**Co3NiIr2 (C2/m): volume per atom against strain along [001] under uniaxial stress**

Runs with SevenNet-0 in SevenNet are used to find the strain along [001] under uniaxial stress at which Co3NiIr2 (C2/m) reaches a volume per atom of 12.13 Å³. A deviation of up to 0.01 Å³ is accepted. We can run at -1.2, 0, +1.2 and +2.4 %. No other settings are possible.

The first run, at 0 %, gives 12.16 Å³. So far the result is too high. Since stretching a crystal usually gives it more volume, the next run uses −1.2 %. The result is 12.13 Å³. The result lies within the tolerance. No further runs are needed.